The goal here is to find, among 10 crystals that contain magnesium, a crystal with an effective hole mass of 0.25 mₑ, within 0.05 mₑ. Each candidate is calculated separately with WC in FLEUR. Note the two steps: the structures were relaxed with PBEsol, and the properties were calculated afterwards with a different method.

For each candidate we already have the band gap from previous calculations:

| candidate | structure | band gap (eV) |
|---|---|---|
| MgTe | zinc blende | 2.33 |
| MgCdSn2O6 | R3 | 1.71 |
| MgPb2SeS2 | P3m1 | 0.88 |
| MgHgS2 | P-4m2 | 1.05 |
| MgZn2SeS2 | P3m1 | 1.70 |
| MgCd2HgTe4 | I-4 | 0.65 |
| CaMg2Sb2 | P-3m1 | 0.71 |
| MgTiO3 | R3m | 2.29 |
| SrCaMg4Sb4 | C2/m | 0.81 |
| MgZnSe2 | P-4m2 | 1.71 |

Earlier results for crystals that contain magnesium show that those with a larger band gap mostly have a larger effective hole mass. We use this to guide the choice of the next candidate.

A first calculation for MgCd2HgTe4 gives 0.15 mₑ. The value lies below the target. We therefore choose a crystal with a larger band gap, namely CaMg2Sb2 (0.71 eV), which gives 0.21 mₑ. With a result this close to 0.25 mₑ, this crystal is the answer, found after two runs.